Here we search for the biaxial strain in the (0001) plane that gives GaSe (R3m) a volume per atom of 25.02 Å³, within 0.05 Å³, using PET-MAD-S 1.6+D3(BJ) in UPET. Keep in mind that runs can be done at 0, +1, +2 and +3 % and nowhere in between.

The first run, at 0 %, gives 24.38 Å³.

So far the result is too low. We know that stretching a crystal usually gives it more volume, so we move to +2 % and get 25.00 Å³. That is close enough to the target of 25.02 Å³, and we are done after two runs.